## Reaching a set band gap in Lu2S3 (Pnma) by adjusting the strain along [001] under uniaxial stress

At which strain along [001] under uniaxial stress does the band gap of Lu2S3 (Pnma) come to 0.412 eV, within 0.005 eV? Calculations with PBEsol in GPAW answer this. The data set covers -2, -1, 0, +1 and +2 % and no intermediate settings.

The first run, at -2 %, gives 0.396 eV. A first run at the edge of the range gave a value that was too low. Because settings remain on one side only, -1 % is tried next. It gives 0.413 eV. That result is close enough to 0.412 eV, and the search stops after two runs. For exactly 0.412 eV, interpolation between the runs gives a setting of about -1.06 %.